For In4SeSO4 (P-6m2), the biaxial strain in the (0001) plane is varied until the strain normal to the plane equals −0.878 % within 0.090 %. Each run uses r2SCAN in VASP. Runs are possible only at the following settings: -1, -0.5, +0.5 and +1 %.

The first run, at −1 %, gives 0.948 %.

So far the result is too high. It is known that a crystal that is stretched in a plane usually gets thinner across it. The next setting is therefore −0.5 %, and it yields 0.463 %.

The last two runs define a straight line that meets the target at about +0.88 %. At +1 %, the nearest setting available, the result is −0.916 %.

That lies within the tolerance, so no further run is needed. Total: three runs.